# Finding the pressure that gives GaAlP2 (R3m) a chosen minimum direct gap

Here we search for the pressure that brings the minimum direct gap of GaAlP2 (R3m) to 2.12 eV, to within 0.02 eV. Each trial is a calculation with PBEsol+SOC in GPAW 26.7.0. For these calculations we started from crystal structures that had been relaxed with PBEsol. Only 0, 1.5, 3 and 6 GPa are available as settings for the runs, and any answer must be chosen from among them.

We begin with a first run at 0 GPa, which gives 1.82 eV. Since the first run sat at the edge of the available settings and its value was too low, all remaining candidates lie on one side. Of these, 1.5 GPa comes next, and it gives 1.90 eV. From a linear estimate based on the latest two runs, the target should be reached at about 5.6 GPa. We choose 6 GPa as the nearest setting and obtain 2.12 eV. That result is close enough to the target, 2.12 eV, and the search ends after three runs.